We are looking for a crystal among 11 films that contain gold whose work function is 4.791 eV, to within 0.080 eV. Each candidate is calculated with LDA in SIESTA, one after the other.

Earlier calculations already give the mean nearest-neighbour distance for every candidate. These values are collected here.

```
candidate            crystal structure                     film  mean nearest-neighbour distance (Å)
Ag3Au(0001)                          –  10 Å, Ag at the surface                                 2.83
Cu3Au3Si2(100)                       –   7 Å, Au at the surface                                 2.47
Y3Au2(100)                      P4/mbm                    8.0 Å                                 2.87
Cu3Au3Pb2Sb4(10-10)                  –  11 Å, Pb at the surface                                 2.68
AuSn(11-20)                  NiAs type                    4.3 Å                                 2.74
Au2GeSn3(010)                        –   8 Å, Au at the surface                                 2.70
Li2AuPt3(11-20)                      –   8 Å, Au at the surface                                 2.56
AuGe2(311)                    fluorite                    9.3 Å                                 2.58
AlAuPt2(110)                         –   8 Å, Al at the surface                                 2.67
CuAuSn(100)                     I4/mmm                    4.1 Å                                 2.58
Ca2Au2Pb(100)                   P4/mbm                    7.9 Å                                 2.93
```

Among films that contain gold, a larger mean nearest-neighbour distance has mostly gone together with a smaller work function in earlier results. That trend helps decide which candidate to try next.

The first candidate is Li2AuPt3(11-20), and its work function comes out as 5.145 eV. The target lies lower, so we went to a crystal with a larger mean nearest-neighbour distance: AlAuPt2(110), at 2.67 Å, which gives 5.030 eV. Drawing a straight line through the last two results, we expect the target at a mean nearest-neighbour distance of roughly 2.90 Å. Y3Au2(100), with 2.87 Å, is the nearest remaining candidate and gives 3.098 eV. From a linear estimate through the last two points, the target corresponds to a mean nearest-neighbour distance near 2.69 Å. The closest candidate left is Cu3Au3Pb2Sb4(10-10), at 2.68 Å, which yields 3.933 eV. After four runs, we stop here without a suitable crystal. To meet the target of 4.791 eV, the mean nearest-neighbour distance should lie between 2.67 Å and 2.68 Å, as both our results and the search rule indicate. No remaining candidate has mean nearest-neighbour distance in that interval. The closest we came was AlAuPt2(110), with 5.030 eV.